This section records a search among 11 crystals of space group Pmma for one with a longitudinal speed of sound of 4.5 km/s, within 0.1 km/s. Each candidate was calculated in turn with SevenNet-l3i5 in SevenNet 0.13.0.

I already had the mean atomic mass for each candidate, as given below.

```
candidate,mean atomic mass (u)
Ni2CuGe2,65.2
HfRuSi2,83.9
Sr2SiGeO6,37.2
YScAl4,40.3
HfCoSi2,73.4
HfPdSi2,85.3
SiSn,73.4
Fe2CoNi,57.3
TaNbP2,84.0
GeSn,95.7
WMoN2,77.0
```

I relied on a trend seen in earlier results for crystals of space group Pmma: where the mean atomic mass is higher, the longitudinal speed of sound mostly falls.

1. I started with WMoN2, which gives 6.5 km/s.
2. The result lies above the target, so the next candidate was GeSn, with a higher mean atomic mass of 95.7 u. Its result is 3.6 km/s.
3. A straight line through the last two results puts the target at a mean atomic mass of about 89.9 u. Of the remaining candidates, HfPdSi2 comes closest (85.3 u), and it gives 4.5 km/s.

So this is the crystal that the search was meant to find, reached after three runs.